At which pressure does the lattice parameter c of KAgBr2 (P-3m1) come to 7.231 Å, to within 0.008 Å? Calculations with r2SCAN in VASP are used to find out. Permitted settings for the runs: 0, 1, 2 and 3 GPa.

Run 1 at 0 GPa gives 7.354 Å. The current result is too high. Since pressure usually shortens the lattice parameters, the next run uses 1 GPa, on the side this indicates. It gives 7.288 Å. A straight line through the last two runs reaches the target at about 1.9 GPa. The nearest available setting is 2 GPa, which gives 7.235 Å. The result is within the tolerance, so no further runs are needed. Total: three runs.

A complete list of the runs, in order of execution, follows.

```
pressure (GPa),c (Å)
0,7.354
1,7.288
2,7.235
```